We search 15 point defects in crystals that contain oxygen for a change in volume per atom of -3.15 %, allowing 0.60 %. One candidate at a time is calculated with PBEsol in VASP.

Before the search, the distance to the site's neighbours of each candidate is known from previous calculations, as listed below.

| candidate | crystal structure | defect | mean distance to neighbours (Å) |
|---|---|---|---|
| Mg2Zn3O5 | Imm2 | Fe-doped, cell of 30 atoms | 1.957 |
| Ba2LiOsO6 | Fm-3m | 16.7% S | 2.303 |
| In2O3 | R-3c | 16.7% N | 2.230 |
| MgScGaO4 | R3m | In-doped, cell of 28 atoms | 2.082 |
| MgZnCdO3 | Cm | Cl-doped, cell of 24 atoms | 2.500 |
| Na2GeO3 | Cmc2_1 | Ga-doped, cell of 36 atoms | 1.846 |
| Rb3CuO2 | P2_1/c | Cs-doped, cell of 24 atoms | 3.004 |
| AgReO4 | I4_1/a | Mo-doped, cell of 24 atoms | 1.790 |
| Ba3Zr2O7 | I4/mmm | 14.3% As | 2.822 |
| SrHf2PbO6 | I-42m | V-doped, cell of 40 atoms | 1.962 |
| ScTaSiGeO8 | I-4m2 | Zr-doped, cell of 48 atoms | 2.208 |
| MgCr2O4 | I4_1/amd | Cd-doped, cell of 28 atoms | 2.242 |
| Si2N2O | Cmc2_1 | Nb-doped, cell of 40 atoms | 1.954 |
| GeSn3O8 | Pmmm | Al-doped, cell of 24 atoms | 1.964 |
| ScAlCO | R-3m | As-doped, cell of 32 atoms | 2.297 |

Guide for the search: in earlier results for point defects in crystals that contain oxygen, a larger distance to the site's neighbours mostly came with a larger change in volume per atom.

The first candidate is Cl-doped MgZnCdO3, with a change in volume per atom of 5.99 %. The value exceeds the target. A crystal with a smaller distance to the site's neighbours is next, Ga-doped Na2GeO3 with 1.846 Å, and it gives 0.73 %. This is too high, so the next candidate has a smaller distance to the site's neighbours: Mo-doped AgReO4, at 1.790 Å. It gives -3.12 %. After three runs, Mo-doped AgReO4 gives -3.12 % and meets the target.